A search among crystals of space group Pnma for a crystal with a given density

Among 13 crystals of space group Pnma, we seek one whose density equals 7.1 g/cm³ within 0.4 g/cm³, evaluating the candidates one after another with MACE-MPA-0 in MACE 0.3.16.

The table below gives the known mean atomic mass of each candidate.

| candidate | mean atomic mass (u) |
|---|---|
| CrHO2 | 21.25 |
| Ta2N3 | 80.78 |
| TaFeP | 89.26 |
| Ba2CdSe3 | 104.00 |
| NiSn | 88.70 |
| NdGaO3 | 52.39 |
| ZrPtSi | 104.80 |
| TaIrSi | 133.75 |
| Zr2N2O | 45.29 |
| ZnIn2O4 | 51.29 |
| SrGaBO4 | 33.16 |
| AgTe | 117.73 |
| CaMnO3 | 28.60 |

For crystals of space group Pnma, earlier results indicate that the density is mostly higher where the mean atomic mass is higher, and the search made use of this.

For the first candidate, ZrPtSi, the calculation gives 10.5 g/cm³.

The value exceeds the target, so the next candidate has a lower mean atomic mass. This is NdGaO3, with 52.39 u, and it gives 7.3 g/cm³.

That places it within the tolerance, and the search concludes after two runs.